Finding the share of As replaced by Sb that gives AlInAsP (R3m) a target mean nearest-neighbour distance

For AlInAsP (R3m), the share of As replaced by Sb is varied until the mean nearest-neighbour distance comes to 2.4490 Å within 0.0030 Å. Runs use UPET 0.3.1 with PET-MAD-S 1.6. Each run must use one of the following settings: 0, 25, 50, 75 and 100 %.

Starting at 75 %, the result is 2.4743 Å. The value is too high. With only one run the direction is unknown, so the next run probes 25 % and gives 2.4479 Å. The tolerance is met, which completes the search after two runs. By interpolation, the setting for exactly 2.4490 Å is about 27.1 %.